In this example, the pressure is sought at which the volume per atom of GeSnN2 (R-3m) reaches 12.13 Å³, within 0.03 Å³. The question is answered by calculations with LDA in the unnamed code. It should be kept in mind that runs are possible at 0, 2.5, 5 and 7.5 GPa and at no other settings.

The search is started at 0 GPa, where 12.49 Å³ is obtained.

A value that is too high has been obtained. As pressure lowers the volume per atom, the next run is made at 2.5 GPa. This run yields 12.31 Å³.

By a linear estimate through the last two points, about 5.0 GPa would be needed. The run is therefore made at 5 GPa, the nearest available setting, and gives 12.14 Å³.

The difference from the target, 12.13 Å³, is now within the tolerance, so the search can be ended.

In the following table, the runs are shown in the sequence in which they were made.

| pressure (GPa) | volume per atom (Å³) |
|---|---|
| 0 | 12.49 |
| 2.5 | 12.31 |
| 5 | 12.14 |